### Which biaxial strain in the (001) plane gives SiO2 (C2/c) the wanted volume per atom

Search over the biaxial strain in the (001) plane for SiO2 (C2/c), target volume per atom 11.89 Å³, tolerance 0.02 Å³. Method BKS, program LAMMPS 22 Jul 2025. Only the following settings are open for runs: 0, +0.75, +1.5 and +2.25 %.

Initial setting +1.5 %. Result: 11.79 Å³.

Current value: too low. Since stretching a crystal usually gives it more volume, the next setting is +2.25 %. Result: 11.90 Å³. That meets the target 11.89 Å³ within tolerance. Search stopped after two runs.